**Looking among crystals of space group P3m1 that contain silver for a given bulk modulus**

The question is which of 16 crystals of space group P3m1 that contain silver has a bulk modulus of 123.7 GPa, within 5.0 GPa. We calculate the bulk modulus one candidate at a time, with PBEsol in the unnamed plane-wave code.

For each candidate the formation energy is known from earlier calculations, and the values are as follows.

| candidate | formation energy (eV/atom) |
|---|---|
| Cu2AgRh | 0.145 |
| InAgSeS | −0.353 |
| GaCuAg | 0.020 |
| CuAgRu | 0.342 |
| AgGaS2 | −0.422 |
| CuAgRhIr | 0.159 |
| Ti2AlAg | −0.119 |
| Ag2AuSb | 0.130 |
| Al2Cu3Ag | −0.033 |
| InAg2Au | −0.006 |
| InAgAu2 | 0.004 |
| AlAgS2 | −0.741 |
| CuAgCl2 | −0.400 |
| InAgAuSb | −0.094 |
| Al3NiAg | −0.325 |
| In3NiAg | −0.081 |

For crystals of space group P3m1 that contain silver, earlier results suggest that where the formation energy is higher, the bulk modulus is mostly higher as well. That points us toward the next candidate. The search begins with AlAgS2, whose bulk modulus turns out to be 88.0 GPa. The result falls short of the target. Next comes AgGaS2, with a higher formation energy of −0.422 eV/atom, and it gives 85.1 GPa. AgGaS2 did not behave as the rule of thumb predicts, since its result moved away from the target. So the formation energy is not everything, and we continue. Since the value is too low, we pick a candidate with a higher formation energy. That is Ti2AlAg, at −0.119 eV/atom, which yields 116.9 GPa. If we draw a straight line through the last two results, the target falls at a formation energy of roughly −0.054 eV/atom. The closest candidate left is Al2Cu3Ag, at −0.033 eV/atom, which yields 126.8 GPa. This crystal satisfies the requirement, and we can stop after four runs.